At what biaxial strain in the (10-10) plane does the minimum direct gap of In2AsP (R3m) reach 0.368 eV, within 0.020 eV? Calculations with HSE06 in VASP 6.6.1 answer this. The geometries come from an earlier relaxation with r2SCAN. Only -1.5, 0, +1.5 and +3 % are open to calculation.

The first setting tried is −1.5 %. It yields 0.856 eV. The value from the first run is too high. That run used an extreme setting, so every remaining setting lies on one side. We try 0 % next and get 0.808 eV. The value is still short of the target, though moving the right way. The next run, at +3 %, gives 0.365 eV. This meets the target, 0.368 eV, within the tolerance. The search took three runs. Between the runs, interpolation gives about +2.98 % for exactly 0.368 eV.